**A crystal of the required band gap among crystals that contain nitrogen**

Using GLLB-SC in GPAW, we calculated the band gap of one candidate at a time, looking among 12 crystals that contain nitrogen for a value of 6.4 eV within 0.2 eV. The structures used here had first been relaxed with a different method, LDA.

For every candidate, the mean atomic mass had been known beforehand. The table below gave it.

| candidate | structure | mean atomic mass (u) |
|---|---|---|
| Si5GeN8 | I-4 | 23.2 |
| InAlN2 | Pmn2_1 | 42.5 |
| Mg4SiGe3N8 | P1 | 28.5 |
| K2Zn3TeN2 | P6/mmm | 53.7 |
| Sc8AlInN10 | P2/m | 32.1 |
| ZnSiN2 | Pna2_1 | 30.4 |
| ScAlN2 | P-6m2 | 25.0 |
| Y2BrNF2 | P-6m2 | 51.6 |
| Si2GeN4 | R3m | 26.4 |
| GaAlN2 | P3m1 | 31.2 |
| Mg4Si3GeN8 | P1 | 22.9 |
| BN | wurtzite | 12.4 |

The choice was guided by earlier results for crystals that contain nitrogen: among them, a higher mean atomic mass mostly came with a smaller band gap.

1. For the first candidate, BN, the calculation gave 7.7 eV.
2. Being too high, the result led to the choice of Mg4Si3GeN8, a crystal with a higher mean atomic mass of 22.9 u, which yielded 6.4 eV.

With the value inside the tolerance around the target of 6.4 eV, this crystal was the answer, found after two runs.